# Dependence of the band gap of CaSO4 (Cmcm) on the biaxial strain in the (100) plane and choice of a working point

The aim of this experiment is to find the biaxial strain in the (100) plane at which CaSO4 (Cmcm) has a band gap of 5.63 eV, with a tolerance of 0.01 eV. The runs use optB88-vdW in SIESTA 5.4.2. We can perform runs at -0.5, 0, +0.5 and +1 %, but at no other settings.

We begin at 0 %, which yields 5.73 eV. Since the result is too high and the direction of change is not yet known, a second setting, +0.5 %, is tested. It gives 5.68 eV. A straight line through the last two runs reaches the target at about +1.00 %. The nearest available setting is +1 %, which gives 5.64 eV. This value satisfies the tolerance, so the protocol stops at this point.